**The volume per atom of LuYAl2O6 (P-3m1) as a function of biaxial strain in the (0001) plane**

At what biaxial strain in the (0001) plane does the volume per atom of LuYAl2O6 (P-3m1) reach 11.85 Å³ within 0.02 Å³? Runs with PBE in Quantum ESPRESSO settle this. Calculations are available only at -1, 0, +1 and +2 %, so the answer must be chosen from these settings.

The search begins at +1 % with a value of 11.73 Å³. It is known that stretching a crystal usually gives it more volume. The present value is too low, so the search moves to +2 % and obtains 11.85 Å³. This meets the target of 11.85 Å³ within the tolerance, and no further runs are needed.